Which of 16 crystals of space group C2/m has a band gap of 1.487 eV, within 0.100 eV? To find out, we run PBEsol calculations in VASP, one candidate per run.

We can write down the mean nearest-neighbour distance for each candidate, since earlier calculations already give it:

```
candidate   mean nearest-neighbour distance (Å)
As4Te3                                   2.7731
SiGe2SnO8                                1.8455
TaNb4As5                                 2.6103
AlGaAg2O4                                2.0648
Sr2MgTeO6                                2.0642
HfSiGe2O8                                1.8475
CaCd2C3N6                                1.5225
HfTa3C4                                  2.2253
CsNdNi4As4                               2.4901
Tl2BiSbSe4                               2.9662
ZrMo2O8                                  1.7946
Pb5TeSe4                                 3.0549
Li4BrCl3                                 2.5266
Sr4SnPbO8                                2.1710
Rb2GeSe3                                 2.6975
LiCu7O4                                  1.8243
```

Going by earlier results for crystals of space group C2/m, those whose mean nearest-neighbour distance is larger mostly have a band gap that is smaller. That steers the next pick. The first candidate is Li4BrCl3, and it gives 5.466 eV. The result exceeds the target, and the search turns to a larger mean nearest-neighbour distance. The choice is Pb5TeSe4, at 3.0549 Å, which yields 0.280 eV. From a straight line through the last two results, we'd want a mean nearest-neighbour distance around 2.9319 Å. That points to Tl2BiSbSe4 (2.9662 Å), with a result of 0.000 eV. That didn't go as expected. With Tl2BiSbSe4 we landed further from the target, so clearly the mean nearest-neighbour distance isn't all that matters. Since the value is too low, we choose Rb2GeSe3, with a smaller mean nearest-neighbour distance of 2.6975 Å. The calculation gives 1.419 eV. So the search is over, since this crystal is the one being looked for.